### Reaching a chosen elastic constant C12 in VZn3 (Cu3Au type) by adjusting the pressure

At which pressure does VZn3 (Cu3Au type) attain an elastic constant C12 of 134.6 GPa, within 2.0 GPa? PET-OMAD-S calculations in UPET address this. We considered exclusively the values 0, 2, 4 and 8 GPa.

We start at 0 GPa and obtain 99.9 GPa. With the first run at an extreme setting falling short of the target, the search continues only toward the remaining side. At 4 GPa, the value is 107.9 GPa.

Further along, at 8 GPa, the result is 133.8 GPa. The result agrees with the target of 134.6 GPa within the tolerance, and the search is complete.